The target is a density of states near the Fermi level of 0.369 states/eV per atom ± 0.030 states/eV per atom for WSi2 (I4/mmm). The thickness of a film with (001) faces is varied and each setting is evaluated with r2SCAN+SOC in the unnamed plane-wave code. Input structures were relaxed with PBEsol in a separate step. Calculations are available only at the following settings: 3.9, 7.8, 11.7 and 15.6 Å.

An initial run at 3.9 Å gives 0.902 states/eV per atom.

An extreme setting was tried first. Its result was too high, which leaves only the settings on one side of it. Of these, 11.7 Å is run next and gives 0.376 states/eV per atom.

The target of 0.369 states/eV per atom is thus reached within tolerance after two runs.